The aim is to find the biaxial strain in the (111) plane that brings the volume per atom of SiGe3C4 (P-43m) to 11.804 Å³, to within 0.060 Å³. Calculations use MACE-MPA-0 in MACE. Runs can only be done at -3, -1.5, 0, +1.5 and +3 %.

We start at 0 % and obtain 11.936 Å³. So far the result is too high. Given that stretching a crystal usually gives it more volume, -3 % is the natural next step, and it gives 11.370 Å³. Next comes -1.5 %, between -3 % and 0 %, where the target lies. It gives 11.651 Å³. Neither -1.5 % nor 0 %, which are neighbours among the available settings, gives a result within the tolerance, although 11.804 Å³ lies between the two. Of these, 0 % is closer, with 11.936 Å³. A linear estimate places the target near -0.7 %.